Determination of the pressure required for a target lattice parameter a in Co3Ru2Si10 (R-3m)

The aim was to identify the pressure at which Co3Ru2Si10 (R-3m) has a lattice parameter a of 3.745 Å, within 0.003 Å. To this end, PBEsol calculations were carried out with VASP 6.6.1. Runs can be performed only at the settings 0, 2.5, 5, 7.5 and 10 GPa, and no intermediate values are accessible.

A first run at 0 GPa gave 3.762 Å.
The value obtained so far was too high. Since pressure usually shortens the lattice parameters, the search moved to 2.5 GPa, which gave 3.745 Å.
With this value, the target is reproduced within the tolerance, and the search was terminated.